To find the strain along [001] under uniaxial stress at which ScGeSbTe2Se2 (I-4m2) has a mean nearest-neighbour distance of 2.8341 Å (within 0.0010 Å), calculations were run with SevenNet-0 using SevenNet 0.13.0. The settings covered by the runs are -2.4, -1.2, 0, +1.2 and +2.4 %. No other settings can be checked with this data.

The first setting tried is 0 %, and the result is 2.8309 Å. The current value is too low, and stretching a crystal usually moves its atoms apart. The search therefore moves to +2.4 %, which gives 2.8365 Å. Drawing a straight line through the last two results puts the target near +1.4 %. The closest setting that can be used is +1.2 %, and it gives 2.8337 Å. That lies close enough to the target of 2.8341 Å, so no further runs are needed.